This section looks for the strain along [001] under uniaxial stress at which the mean nearest-neighbour distance of MnNiSb (half-Heusler) comes to 2.5301 Å (to within 0.0005 Å). The calculations use PBEsol in SIESTA. Runs are possible at -1.2, 0, +1.2 and +2.4 % and at no other settings.

The first run, at 0 %, gives 2.5265 Å. As things stand the result is too low. We know that stretching a crystal usually moves its atoms apart, and this points towards +2.4 %. That setting gives 2.5342 Å. The last two points, joined by a straight line, reach the target at about +1.1 %. The closest available setting, +1.2 %, gives 2.5302 Å. The result falls within the tolerance, so no further runs are needed. In all, three runs were made.

Below, the runs just described are listed in the order in which they took place.

| strain (%) | mean nearest-neighbour distance (Å) |
|---|---|
| 0 | 2.5265 |
| 2.4 | 2.5342 |
| 1.2 | 2.5302 |